To find a crystal among 12 films that contain hafnium whose density of states near the Fermi level equals 0.481 states/eV per atom within 0.020 states/eV per atom, we calculated the density of states near the Fermi level candidate by candidate using PBEsol in the unnamed plane-wave code. The table below lists the mean nearest-neighbour distance of each candidate, as known from earlier calculations.

| candidate | crystal structure | film | mean nearest-neighbour distance (Å) |
|---|---|---|---|
| ZrHf2TiN4(010) | C2/m | 6.3 Å | 2.0797 |
| HfMoCN(11-20) | P3m1 | 5.9 Å | 2.0668 |
| HfGeTe(100) | P4/nmm | 3.8 Å | 2.7140 |
| HfMoN2(11-20) | P-6m2 | 8.9 Å | 2.0958 |
| HfTiMo2Si4(100) | C2/m | 12.5 Å | 2.4660 |
| HfNiSi2(100) | Pmn2_1 | 7.7 Å | 2.4054 |
| HfVO4(001) | P2_1/c | 10.2 Å | 1.8786 |
| HfTi(010) | Cm | 4.6 Å | 2.7684 |
| HfB2(11-20) | P6/mmm | 6.3 Å | 1.9865 |
| Hf2TaSi2(100) | P4/mbm | 6.8 Å | 2.5741 |
| Hf2AlN(10-10) | P6_3/mmc | 13.7 Å | 2.3663 |
| Hf2TiNbC4(010) | C2/m | 6.4 Å | 2.0771 |

Since earlier results for films that contain hafnium show that a higher density of states near the Fermi level is mostly found where the mean nearest-neighbour distance is larger, the search was directed accordingly. The search started with HfVO4(001), whose density of states near the Fermi level comes out as 0.386 states/eV per atom. As the value lies below the target, the search continued with HfB2(11-20), which has a larger mean nearest-neighbour distance of 1.9865 Å and gives 0.362 states/eV per atom. The value for HfB2(11-20) departs further from the target, against the expected trend, so the mean nearest-neighbour distance evidently does not determine the outcome on its own. We nevertheless continued the search. As the value lies below the target, the search continued with ZrHf2TiN4(010), which has a larger mean nearest-neighbour distance of 2.0797 Å and gives 0.468 states/eV per atom. This candidate is accordingly the crystal in question, which brought the search to an end.